The task is to find the pressure at which LaNi2Sn2 (I4/mmm) has a density of 8.84 g/cm³, to within 0.03 g/cm³. Calculations with LDA, run in VASP, are used for this. The admissible settings are 0, 2, 4 and 8 GPa, and no values between them are computed.

A first calculation at 0 GPa gives 8.31 g/cm³. The value so far is too low. Since pressure raises the density, the next setting is 4 GPa, which gives 8.60 g/cm³. A straight line through the last two runs reaches the target at about 7.3 GPa. The nearest available setting is 8 GPa, which gives 8.85 g/cm³. This meets the target of 8.84 g/cm³ within the tolerance. The search is complete.